Pressure and the bulk modulus of AlAs (zinc blende)

This section asks one question. What pressure gives AlAs (zinc blende) a bulk modulus of 79 GPa, within 1 GPa? Runs with PBEsol in VASP 6.6.1 settle it. The available settings are 0, 1.5, 3, 4.5 and 6 GPa. No others can be used.

We start at 0 GPa. The result is 72 GPa. The search started from an extreme setting. That run gave a value that was too low. All remaining settings therefore lie on one side. The next choice was 1.5 GPa, which gave 79 GPa. The result lies within the tolerance. No further runs are needed.